Which of 10 crystals that contain lead has an effective electron mass of 0.25 mₑ within 0.02 mₑ? Candidates calculated in turn with WC using GPAW. Relaxation was done separately, with r2SCAN.

From earlier calculations, band gap is already available for each candidate:

```
candidate      structure  band gap (eV)
Ba2Zr4SnPbO12       Amm2            2.8
ZnPbS2               R3m            0.8
Cd2Pb2Te3Se         P3m1            1.1
ZnPbTeSe            P3m1            0.6
Cu2GePbS4            I-4            0.6
Si9Pb                I-4            0.4
ZnPb2O3             C2/m            1.8
Pb2CBr2O3         P4/mbm            2.6
CdPbTeSe            P3m1            0.7
Ge3PbO8             C2/m            0.4
```

Among crystals that contain lead, those with a larger band gap have mostly had a larger effective electron mass in earlier results, so the search uses band gap as a guide. First candidate: ZnPbS2. Effective electron mass: 0.29 mₑ. Above target. The next candidate, ZnPbTeSe, has a smaller band gap of 0.6 eV and returns 0.38 mₑ. Against the heuristic: ZnPbTeSe is further from the target. Band gap is not all that counts. Continuing. Since the value is too high, a candidate with a smaller band gap is chosen next. This is Si9Pb, whose band gap is 0.4 eV, and its result is 0.26 mₑ. This crystal fits. No further candidates checked.